# A target Young's modulus among crystals of space group R3m

We screen 13 crystals of space group R3m for a Young's modulus of 85.6 GPa, with a tolerance of 10.0 GPa. Each calculation uses GFN1-xTB in tblite and treats a single candidate.

Previous calculations provide the mean nearest-neighbour distance for all candidates. The table below collects them.

\begin{tabular}{lr}
\hline
candidate & mean nearest-neighbour distance (Å) \\
\hline
TiSi3C4 & 1.92 \\
GaIn6P7 & 2.54 \\
Si3Ge7 & 2.48 \\
Al2GaInP4 & 2.41 \\
GeSnC8 & 1.64 \\
Al2In3As3P2 & 2.48 \\
Si4GeSnN8 & 1.88 \\
Al2Ga5SbAs6 & 2.47 \\
Al4Ga3As7 & 2.44 \\
Si7Ge3 & 2.44 \\
Si5GeSn2 & 2.45 \\
Al2In3P4N & 2.39 \\
B4SbAsP2 & 2.01 \\
\hline
\end{tabular}

Previous results on crystals of space group R3m indicate that the Young's modulus is mostly lower where the mean nearest-neighbour distance is larger. The search relies on this trend.

Our first candidate, Al2Ga5SbAs6, yields 55.7 GPa. This falls short of the target. The next candidate has a smaller mean nearest-neighbour distance. We choose Al2GaInP4, with 2.41 Å, which yields 85.8 GPa. This lies within the tolerance, so this crystal is the one looked for.